## Cr (bcc): pressure required for a target Fermi velocity

At what pressure does the Fermi velocity of Cr (bcc) come to 5.51 ×10⁵ m/s, within 0.01 ×10⁵ m/s? This is settled by calculations with PBEsol in FLEUR. Calculations are available only at 0, 2, 4, 6 and 8 GPa.

The search starts at 0 GPa, which gives 5.40 ×10⁵ m/s. The first run, at the extreme end of the available settings, gives a value below the target, so only the settings on one side remain. The next is 4 GPa, which gives 5.48 ×10⁵ m/s. A straight line through the last two runs reaches the target at about 5.5 GPa. The nearest available setting, 6 GPa, gives 5.52 ×10⁵ m/s. The search thus ends after three runs, the target of 5.51 ×10⁵ m/s being met within the tolerance.